The question is which of 14 crystals of three elements has a minimum direct gap of 0.86 eV, within 0.10 eV. The minimum direct gap is calculated with AM05 in Elk 10.4.9, one candidate at a time. The atomic positions and cell shapes had been optimized beforehand with PBEsol. The table below gives the known mean atomic mass of every candidate.

```
candidate                  mean atomic mass (u)
GaAlN2 (P3m1)                              31.2
MgZnSe2 (R3m)                              61.9
CeTeO (half-Heusler)                       94.6
TiSnO3 (cubic perovskite)                  42.9
AgAuS (Cmcm)                              112.3
MgZnTe2 (R3m)                              86.2
Al2InAs3 (I-4m2)                           65.6
In4SbP3 (I-42m)                            84.2
LiZnP (half-Heusler)                       34.4
ScTaO4 (P-4m2)                             48.3
Ga2AsP (P-4m2)                             61.3
AlCuO2 (P6_3/mmc)                          30.6
ZnPbS2 (Pmmn)                              84.2
Sr3SeO2 (P-3m1)                            62.3
```

The choice was guided by earlier results for crystals of three elements, in which a higher mean atomic mass usually accompanied a smaller minimum direct gap.

The first candidate is GaAlN2, whose minimum direct gap comes out as 2.92 eV. The value being too high, the search turns to CeTeO, which has a higher mean atomic mass (94.6 u). Its calculated value is 0.81 eV. Its result meets the target of 0.86 eV within the tolerance, which identifies it as the crystal sought.